This section determines the biaxial strain in the (001) plane at which the density of Ba2ZnSb2 (Ibam) reaches 5.42 g/cm³, within 0.01 g/cm³. The question is answered by calculations with PBE in SIESTA. For this purpose, computations are limited to the values -1, -0.5, 0, +0.5 and +1 %.

The first run, at 0 %, gives 5.38 g/cm³. The result so far is too low. The relation that stretching a crystal usually lowers its density determines the side on which the search continues, and the calculation at −0.5 % yields 5.42 g/cm³. With this result the target of 5.42 g/cm³ is met within the tolerance, and the search is complete.